## Finding the biaxial strain in its plane that gives V2TeSe3 (single layer) the wanted film height

This section looks for the biaxial strain in its plane that brings the film height of V2TeSe3 (single layer) to 3.38 Å within 0.01 Å. Each run is a PBEsol calculation in GPAW. You can pick from -2.4, -1.2, 0, +1.2 and +2.4 %, and no other settings are possible for the runs.

Our starting point is 0 %, with a result of 3.45 Å. Too high so far. To see which way the value moves, we try -2.4 % and get 3.51 Å.

From the last two runs, a linear estimate puts the target at roughly +2.8 %. We run at +2.4 %, as close as we can get, and obtain 3.39 Å. This value is close enough to the target, and we stop after three runs.

The table below lists every run described above, in the order in which it was made.

| strain (%) | height (Å) |
|---|---|
| 0 | 3.45 |
| -2.4 | 3.51 |
| 2.4 | 3.39 |